Which of 12 aluminium vacancies comes to a defect formation energy of 4.18 eV, within 0.40 eV, is found by calculating the candidates one after another with PBE in VASP 6.6.1.

Here is the outward shift of the neighbours for each candidate, as found in earlier calculations.

| candidate | crystal structure | defect | mean outward shift of neighbours (Å) |
|---|---|---|---|
| AlBN2 | Cm | Al vacancy (5-fold site), −0.5% biaxial strain in the (001) plane, cell of 31 atoms | 0.01 |
| Al4PN3 | Pm | Al vacancy (site 4 of 4), +1.5% biaxial strain in the (001) plane, cell of 31 atoms | 0.44 |
| ScAlInN3 | P3m1 | Al vacancy, cell of 23 atoms | 0.15 |
| ScAl2InN4 | P3m1 | Al vacancy (site 2 of 2), cell of 31 atoms | 0.34 |
| Al6Sb2As3P | Cm | Al vacancy (site 2 of 6), cell of 35 atoms | −0.22 |
| BaAl4PbTe8 | P422 | Al vacancy (site 2 of 2), cell of 27 atoms | −0.25 |
| AlF3 | ReO3 type | Al vacancy, cell of 31 atoms | 0.02 |
| TiTaAl4 | Amm2 | Al vacancy (site 3 of 4), cell of 35 atoms | −0.03 |
| Ti2AlGa | Cmmm | Al vacancy, cell of 31 atoms | −0.01 |
| Al2GaN3 | P3m1 | Al vacancy (site 2 of 4), cell of 47 atoms | 0.22 |
| Al3InO6 | R3 | Al vacancy (site 2 of 3), cell of 39 atoms | 0.21 |
| AlCu | P-1 | Al vacancy (next to 6 Al and 6 Cu), cell of 29 atoms | −0.06 |

In earlier results for aluminium vacancies, the outward shift of the neighbours and the defect formation energy have mostly risen together, so that a larger outward shift of the neighbours meant a higher defect formation energy. The search follows this trend. The first candidate is the Al vacancy in TiTaAl4, whose defect formation energy comes out at 1.94 eV. Since the value falls short, the search moves to the Al vacancy in AlBN2, whose outward shift of the neighbours of 0.01 Å is larger. It gives 5.37 eV. The last result lies above the target, which calls for a smaller outward shift of the neighbours. The candidate the Al vacancy in Ti2AlGa, at −0.01 Å, yields 2.47 eV. After three runs, the search comes up empty. The results point to an outward shift of the neighbours somewhere between −0.01 Å and 0.01 Å for the wanted crystal, but no remaining candidate has one there. The nearest was the Al vacancy in AlBN2, at 5.37 eV.